Goal: find the pressure at which the mean nearest-neighbour distance of BaCa2Ti3O9 (Cmmm) reaches 2.083 Å, within 0.001 Å. Calculations with PBE in Quantum ESPRESSO. The available settings are 0, 1.5, 3, 4.5 and 6 GPa, and no others can be run.

The first calculation, at 0 GPa, returns 2.106 Å. As pressure usually brings the atoms closer together, a value that is too high calls for a step toward 1.5 GPa. That run gives 2.100 Å. Straight-line estimate: 5.8 GPa. Next run at 6 GPa, the nearest available, returns 2.083 Å. This is within tolerance of the target, so the search ends.